Candidates from 12 crystals of three elements are calculated one by one with HSE06 in VASP 6.6.1 until one has an effective hole mass of 2.979 mₑ within 0.030 mₑ. Earlier calculations give the following values of minimum direct gap for the candidates.

```
candidate,minimum direct gap (eV)
MgHg2Te3 (P3m1),0.6
HfIrSb (half-Heusler),1.8
SrB2C2 (I4/mcm),1.4
LaCuO2 (R-3m),4.0
NbRuP (half-Heusler),2.5
ZnPbP2 (I-42d),0.6
MgGeN2 (R-3m),1.9
HfSiS4 (I4_1/amd),2.9
ScAuO2 (R-3m),3.0
GaAuS2 (R-3m),2.5
LiTaO2 (P6_3/mmc),2.7
ZnGeP2 (I-42d),2.1
```

For crystals of three elements, earlier results indicate that the effective hole mass is mostly larger where the minimum direct gap is larger. This guides the choice. For the first candidate, HfIrSb, the effective hole mass is 0.296 mₑ. Since the result is too low, we turn to a larger minimum direct gap and take LaCuO2 (4.0 eV). It gives 2.983 mₑ. This result is within tolerance of the target, so this is the crystal sought.